The density of crystals that contain niobium and the choice of a candidate

Calculations with PET-OMat-S in UPET are made for one candidate after another, to find which of 9 crystals that contain niobium has a density of 6.9 g/cm³ within 0.2 g/cm³.

The table below gives the known mean atomic mass of every candidate.

| candidate | mean atomic mass (u) |
|---|---|
| HfTa4NbC6 (P3m1) | 88.9 |
| TiNb2N3 (P-3m1) | 45.9 |
| Nb3AlAgMo3 (Pmm2) | 87.7 |
| TiNbAl2 (R-3m) | 48.7 |
| HfNb6N7 (R-3m) | 59.6 |
| ZrTiNbN3 (P3m1) | 45.7 |
| TaNb2 (Fmmm) | 122.3 |
| NbC (Cmcm) | 52.5 |
| TaNbAsN (Pc) | 90.7 |

The choice is guided by earlier results for crystals that contain niobium: in these, a higher mean atomic mass mostly accompanies a higher density.

For the first candidate, TiNbAl2, the density is found to be 4.7 g/cm³. As the value is below the target, HfNb6N7 is tried next, having a higher mean atomic mass (59.6 u). It yields 8.9 g/cm³. By a linear estimate from the last two results, the target corresponds to a mean atomic mass of about 54.4 u. The nearest remaining candidate is NbC, at 52.5 u. It gives 6.9 g/cm³. This matches the target of 6.9 g/cm³ within the tolerance, so the search is complete.